A target band gap among sheets that contain bromine

Which of 12 sheets that contain bromine has a band gap of 3.095 eV, to within 0.100 eV? We calculate the band gap with PBEsol in GPAW 26.7.0, one candidate at a time.

The following table collects the mean nearest-neighbour distance of the candidates, as found in earlier calculations.

| candidate | mean nearest-neighbour distance (Å) |
|---|---|
| ZnBr2 | 2.601 |
| YNbBr2N2 | 2.301 |
| Ti4BrN4Cl3 | 2.151 |
| HgGeBr6 | 2.533 |
| CaZnBr4 | 2.667 |
| CdGeBrCl5 | 2.372 |
| Bi2BrCl5 | 2.732 |
| Zr4BrN4Cl3 | 2.295 |
| BaIBr | 3.283 |
| ZnFePBr | 2.377 |
| Hf4BrN4Cl3 | 2.284 |
| Bi2Br3Cl3 | 2.766 |

We choose with a rule drawn from earlier results for sheets that contain bromine: a larger mean nearest-neighbour distance mostly means a larger band gap.

The search begins with Hf4BrN4Cl3, which gives 2.044 eV. Since this falls short, we choose a candidate with a larger mean nearest-neighbour distance, namely HgGeBr6 (2.533 Å). Its result is 1.461 eV. Here the rule of thumb fails, since HgGeBr6 moves the result away from the target. We bear in mind that the mean nearest-neighbour distance is not all that counts and continue. To bring the value up, we pick Bi2Br3Cl3, whose mean nearest-neighbour distance of 2.766 Å is larger. This yields 3.120 eV. That matches 3.095 eV within the tolerance, so this crystal is the one sought, found after three runs.